Finding the pressure that gives HfN (rock salt) the wanted Drude plasma energy

The task is to find out at which pressure the Drude plasma energy of HfN (rock salt) equals 9.342 eV, within 0.005 eV, using calculations with r2SCAN in the unnamed code. One practical point before we go on: calculations can be done only at 0, 1.5, 3 and 4.5 GPa.

The first run, at 1.5 GPa, gives 9.382 eV.
Since the value is too high and we do not yet know which way to go, we add a run at 0 GPa, which gives 9.345 eV.
That is close enough to the target of 9.342 eV, so the search stops here after two runs.